# Which of the crystals of four elements has the wanted formation energy?

Here the question was which of 8 crystals of four elements reaches a formation energy of -0.4282 eV/atom, to within 0.1000 eV/atom. The candidates were done one after another with PBE in VASP. Previous calculations provide the mean nearest-neighbour distance of all candidates, as follows:

| candidate | mean nearest-neighbour distance (Å) |
|---|---|
| ZrTi3Si2Ge2 (Pmm2) | 2.645 |
| ZrHf2SiO8 (Cmm2) | 1.935 |
| LaLu2YO6 (Pm) | 2.253 |
| TiAlNiRu (P4mm) | 2.582 |
| Zn3CdHg2S6 (Cm) | 2.413 |
| LuGa2InO6 (Cm) | 1.963 |
| MnFeNi2Ge2 (P-6m2) | 2.425 |
| AlGa2InSb4 (P-4m2) | 2.723 |

Earlier results for crystals of four elements show that those with a larger mean nearest-neighbour distance mostly have a higher formation energy. That gives a sensible way to choose which candidate to try.

The search begins with TiAlNiRu. Its formation energy is -0.6630 eV/atom.

Since the value falls short, the next candidate is ZrTi3Si2Ge2, whose mean nearest-neighbour distance of 2.645 Å is larger. The result is -0.4814 eV/atom.

This crystal is the answer, since its result is within the tolerance of the target.